Mean nearest-neighbour distance of TiNbMo2S8 (P3m1) as a function of strain along [1-100] under uniaxial stress

We look for the strain along [1-100] under uniaxial stress that gives TiNbMo2S8 (P3m1) a mean nearest-neighbour distance of 2.412 Å, to within 0.001 Å. Each run is a PBE+D3(BJ) calculation in VASP. We may pick from -3, -2, -1 and 0 %. No other setting can be run.

First try: 0 %. This gives 2.419 Å.

We know that stretching a crystal usually moves its atoms apart. The current value is too high. This points to -1 % as the next setting. The result is 2.412 Å.

The result matches 2.412 Å within the tolerance. We stop here.